**Search over pressure for a chosen volume per atom of CuAg2Sn (Pmm2)**

The task is to find the pressure at which the volume per atom of CuAg2Sn (Pmm2) reaches 16.4 Å³, within 0.1 Å³. Each run is a PBE calculation in SIESTA. The set of permitted settings is limited to 0, 5, 10, 15 and 20 GPa.

At 0 GPa, the first run yields 17.8 Å³.

The current value is too high. Since pressure lowers the volume per atom, the next run uses 10 GPa, which gives 16.4 Å³.

That lies within the tolerance, which ends the search.